## Locating the biaxial strain in the (0001) plane at which InAlN2 (P3m1) reaches a target minimum direct gap

The question is which biaxial strain in the (0001) plane brings the minimum direct gap of InAlN2 (P3m1) to 1.012 eV, within 0.007 eV. Calculations with PBE+D3(BJ) in ABINIT answer it. Runs are available only at -2, -1, 0, +1 and +2 %.

The first run, at 0 %, gives 0.970 eV. Too low. With one run the direction is unknown, so a second run is made at +1 %: 0.997 eV. A straight line through the last two runs reaches the target at about +1.6 %. The nearest available setting, +2 %, gives 1.015 eV. This meets the target. Result: +2 %, 1.015 eV, after three runs.

Complete run log, in sequence:

```
strain (%)  minimum direct gap (eV)
0                             0.970
1                             0.997
2                             1.015
```